**The refractive index of crystals that contain hafnium and the selection of a candidate**

Calculations with r2SCAN in the unnamed code are used, one candidate at a time, to find which of 8 crystals that contain hafnium has a refractive index of 2.22 to within 0.02. The table below lists the band gap of each candidate, taken from earlier calculations.

```
candidate	structure	band gap (eV)
HfSiC2	R3m	1.578
HfSe2	I-42d	2.165
Ba2HfS4	I4/mmm	1.178
HfSn3O8	P2	3.030
CaHfF6	Fm-3m	8.252
Zr3HfO8	P-42m	4.719
ZrHf3O8	I-42m	5.036
HfZnGa2N4	I-42m	2.599
```

Among crystals that contain hafnium, a larger band gap has mostly gone with a lower refractive index in earlier results, and the choice of candidates follows this. First, CaHfF6 is calculated, giving a refractive index of 1.37. Too low a result points to a smaller band gap, and Zr3HfO8, at 4.719 eV, is calculated next, yielding 2.23. This crystal is therefore the one that was sought.